Using MACE-MPA-0 in MACE, we look for the thickness of a film with (001) faces that brings the mean nearest-neighbour distance of CoIr (C2/m) to 2.52 Å, within 0.01 Å. Now, runs can be done at 4.3, 8.6, 12.9 and 17.3 Å, but not at any other setting.

We start at 12.9 Å, which gives 2.54 Å. That's above the target. Since one run can't tell us the direction, we add a run at 4.3 Å, which gives 2.41 Å. Now we know the target sits between 4.3 Å and 12.9 Å, so we try 8.6 Å, which lies between them, and get 2.52 Å. That is within the tolerance of the target, so the search stops here.